The aim is to find the share of O replaced by S at which NbO2 (Cm) has a volume per atom of 15.11 Å³, to within 0.40 Å³. The runs use r2SCAN+D3(BJ) in the unnamed code. Only a fixed set of settings can be run here: 0, 25, 50, 75 and 100 %.

A first run at 75 % comes out at 18.47 Å³. The value is above the target. To see which way the setting acts, we try 50 % and get 16.70 Å³. A linear estimate from the last two points puts the target near 28 %. We run the closest available setting, 25 %, and get 14.85 Å³. This meets the target, and we stop.

Here are the runs from this text, listed in order.

| share replaced (%) | volume per atom (Å³) |
|---|---|
| 75 | 18.47 |
| 50 | 16.70 |
| 25 | 14.85 |